Matching a wanted minimum direct gap among crystals that contain aluminium

The question is which of 12 crystals that contain aluminium reaches a minimum direct gap of 2.44 eV, within 0.09 eV. We answer it by calculating one candidate after the other with PBEsol in the unnamed code. The formation energy of each candidate is known from earlier calculations and is listed below.

| candidate | structure | formation energy (eV/atom) |
|---|---|---|
| Al5InSb6 | C222 | -0.111 |
| AlGa2Sb2As | C222_1 | -0.189 |
| Sc2AlBN4 | Cm | -1.238 |
| Sc2AlIn2N5 | R3m | -0.937 |
| AlAuTe2 | I-42d | -0.233 |
| AlGaInAs3 | P3m1 | -0.292 |
| NaMgAlO3 | C2/c | -2.321 |
| Ga3AlAs4 | P3m1 | -0.335 |
| AlGaAsP | Pm | -0.427 |
| AlAgSe2 | P3m1 | -0.527 |
| Al3In2N5 | Immm | -0.539 |
| Al3In3Sb5As | Pmm2 | -0.111 |

Earlier results for crystals that contain aluminium show that those with a higher formation energy mostly have a smaller minimum direct gap. We use this to guide the choice.

Our first candidate, Sc2AlIn2N5, has a minimum direct gap of 2.22 eV. The result is below the target. We therefore try Sc2AlBN4, with a lower formation energy of -1.238 eV/atom, and obtain 2.41 eV. The search is finished, since this crystal comes close enough to 2.44 eV. It took two runs.